## BaO2 (I4/mmm): reaching a set volume per atom by adjusting strain along [110] under uniaxial stress

The aim of this search is the strain along [110] under uniaxial stress that brings the volume per atom of BaO2 (I4/mmm) to 16.480 Å³ within 0.010 Å³. All runs use HSE06 in VASP. For this question I am limited to the settings -1.5, -0.75, 0, +0.75 and +1.5 %, and I cannot place runs between them.

My first calculation was at -1.5 %. The result is 16.427 Å³. The value so far was too low. Since stretching a crystal usually gives it more volume, I moved to 0 %, on the side this points to, and obtained 16.538 Å³. Drawing a straight line through the last two results, I estimate the target at roughly -0.78 %. I ran the closest available setting, -0.75 %, and got 16.481 Å³. This meets the target within the tolerance, so I concluded the search after three runs.